**Finding the pressure at which Ge2Bi2Te3SeS (Cm) reaches a set lattice parameter c**

Sought is the pressure that brings the lattice parameter c of Ge2Bi2Te3SeS (Cm) to 8.797 Å, to within 0.030 Å, as calculated with PBEsol in VASP 6.6.1. Results can be obtained for 0, 2, 4 and 8 GPa, and for no other settings.

At 0 GPa, the first run gives 9.367 Å. The value so far is too high. Since pressure usually shortens the lattice parameters, the next setting is 4 GPa, which gives 9.025 Å. Drawing a straight line through the last two results puts the target at about 6.7 GPa, so 8 GPa is run next and gives 8.814 Å. The search therefore ends here, after three runs, with a result close enough to 8.797 Å.